### The density of Al3GaB2P6 (Cm) as a function of share of P replaced by As

At which share of P replaced by As does the density of Al3GaB2P6 (Cm) reach 3.91 g/cm³, within 0.07 g/cm³? This is answered by calculations with PET-OMat-S in UPET. Only the settings 0, 16.7, 66.7, 83.3 and 100 % can be computed.

The search starts at 100 %. The result there is 4.28 g/cm³. An extreme setting was used first, and the value it produced is above the target. Because no setting lies further out, the search proceeds inward to 66.7 %, which gives 3.87 g/cm³. This meets the target of 3.91 g/cm³ within the tolerance. The search is complete.